### Tuning the refractive index at 589 nm of CaF2 (fluorite) through the share of F replaced by H

To find the share of F replaced by H that brings the refractive index at 589 nm of CaF2 (fluorite) to 2.01 within 0.03, a series of r2SCAN calculations was run in VASP. Calculations are, however, available only at 0, 37.5, 50, 87.5 and 100 %, so the answer must be drawn from these settings alone.

At 0 %, the calculation yields 1.48. 50 % is taken next, because the first run, made at the outermost setting, returned a value that was too low and so left only one direction open. The value at 50 % is 1.68.

The direction was correct and the distance insufficient. A run at 87.5 %, further along, gives 1.93. A straight line through the last two runs reaches the target at about 99 %. The nearest available setting is 100 %, which gives 2.01. This agrees with the target of 2.01 to within the tolerance, and the search ends after four runs.